Let's find, for TiAlPt2 (P4/mmm), the biaxial strain in the (001) plane at which the density of states near the Fermi level is 0.61 states/eV per atom, allowing 0.01 states/eV per atom either way. The calculations are done with PBEsol in the unnamed code. Here the choice is fixed in advance: a run is possible at -3, -2, -1 and 0 % and at no other setting.

At 0 %, the first calculation comes out at 0.68 states/eV per atom.

Look at where we started: an end of the range, and the value was already too high. Only one direction is left, so we go to -1 %, which gives 0.61 states/eV per atom. That is within the tolerance, so we stop.